To find a crystal among 8 crystals that contain tellurium whose band gap equals 0.67 eV within 0.02 eV, we calculated the band gap candidate by candidate using PBEsol in GPAW with local orbitals. Structural relaxation had been carried out separately with rev-vdW-DF2 before the properties were computed. The known values of the mean atomic mass for the candidates are collected in the following table.

```
candidate         mean atomic mass (u)
Re4Te7Se (P3m1)                 143.08
W4Te7Se (P3m1)                  142.29
Ge2BiSb3Te8 (Cm)                124.31
Mo4Te7Se (P3m1)                 113.00
Sn4Te7Se (P3m1)                 120.58
Ge4TeSe2S (Pm)                   76.02
Pb4TeSe2S (Pm)                  143.30
Sn4TeSe2S (Pm)                   99.06
```

The choice of candidates was guided by earlier results for crystals that contain tellurium, in which a higher mean atomic mass mostly goes together with a smaller band gap.

1. The first candidate, Sn4Te7Se, gives a band gap of 0.00 eV.
2. As the value lies below the target, the search continued with Ge4TeSe2S, which has a lower mean atomic mass of 76.02 u and gives 0.66 eV.

With agreement within the tolerance, this crystal is the one sought, found after two runs.